## Finding the pressure that gives WMo (Cmme) the wanted maximum zone-centre phonon frequency without LO shift

The question is at which pressure the maximum zone-centre phonon frequency without LO shift of WMo (Cmme) reaches 251 cm⁻¹, within 1 cm⁻¹. We answer it with PET-OMat-S calculations in UPET. The set of possible runs is limited to 0, 3, 6 and 12 GPa.

Our first setting is 0 GPa, and it gives 245 cm⁻¹. So the opening run was at the edge of the range, and it gave too low a value. There is no room to go further out, which means every remaining candidate is on one side. We take 6 GPa next and get 257 cm⁻¹.

A straight line through the last two results hits the target at roughly 3.0 GPa. The nearest setting to that is 3 GPa, which gives 251 cm⁻¹. That is within the tolerance, so the search ends here, after three runs.

The table below gathers the runs we just walked through, listed in the order they were done.

| pressure (GPa) | max. phonon at Γ, no LO shift (cm⁻¹) |
|---|---|
| 0 | 245 |
| 6 | 257 |
| 3 | 251 |